For HfTi3O8 (P2), we look for the biaxial strain in the (001) plane that brings the density to 5.783 g/cm³, allowing a deviation of 0.007 g/cm³, and we do so by running PET-OMAD-S calculations in UPET 0.3.1. We should keep in mind that runs are possible only at 0, +0.75, +1.5 and +2.25 %.

At 0 %, the first calculation gives a value of 5.881 g/cm³.

We know that stretching a crystal usually lowers its density. With the current value too high, this points us toward +0.75 %, and the run there gives 5.830 g/cm³.

By a linear estimate from the last two runs, the target should lie at about +1.44 %. The run at +1.5 %, the nearest setting available, gives 5.780 g/cm³.

The result therefore lies close enough to the target of 5.783 g/cm³, and we stop after three runs.

To summarise the procedure, the table lists every run described so far, in the sequence in which it was performed.

<table>
<tr><th>strain (%)</th><th>density (g/cm³)</th></tr>
<tr><td>0</td><td>5.881</td></tr>
<tr><td>0.75</td><td>5.830</td></tr>
<tr><td>1.5</td><td>5.780</td></tr>
</table>